For Al3As2P (P3m1), we look for the share of Al replaced by Sn that gives a lattice parameter c of 9.7321 Å (within 0.0090 Å). Calculations with PBEsol in GPAW 26.7.0 will tell us. Our choice is limited to 0, 3.7, 8.33 and 16.67 %. Any other setting is outside what we can compute.

Run one, at 8.33 %, gives 9.7499 Å. The value is above the target. With a single point we cannot yet see the direction. We try 3.7 %. The result is 9.7488 Å.

That step helped, but not enough. We take the next one in the same direction, to 0 %. It returns 9.7258 Å. The result lies within the tolerance. The search is over after three runs. For the exact target of 9.7321 Å, interpolation between the runs gives about 1.01 %.